**Search among crystals that contain cobalt for a target density of states near the Fermi level**

Which of 13 crystals that contain cobalt has a density of states near the Fermi level of 0.731 states/eV per atom, within 0.020 states/eV per atom? Density of states near the Fermi level is calculated for one candidate at a time with PBE in Elk. Before the property calculations, each structure was relaxed with PBEsol. The candidates and their known mean atomic mass:

```
candidate	structure	mean atomic mass (u)
MnCo2Si	Heusler	50
TiTaCo6	P-6m2	73
TaAlCo2	P4/mmm	81
Al4CoNi2Rh	Pmmm	48
CoSe	NiAs type	69
ZrCo2Si2	I4/mmm	53
HfCoSi2	Pmmm	73
TaCo6Mo	P-6m2	79
Mn2CoO3	P-3m1	36
Y2CoAg	P4/mmm	86
AlCo2Ru	Heusler	61
CoRu7	P4/mmm	96
Hf2VCo	P4/mmm	117
```

In earlier results for crystals that contain cobalt, mean atomic mass and density of states near the Fermi level mostly rise together: a higher mean atomic mass means a higher density of states near the Fermi level. This informs which candidate is tried.

First calculated: Al4CoNi2Rh, with a density of states near the Fermi level of 0.512 states/eV per atom.

The value is too low. CoSe, whose mean atomic mass is higher at 69 u, is calculated next and gives 0.903 states/eV per atom.

Fitting a straight line to the last two points gives a mean atomic mass of about 60 u. AlCo2Ru, at 61 u, is the nearest match left. It yields 0.712 states/eV per atom.

This crystal is the one that was looked for.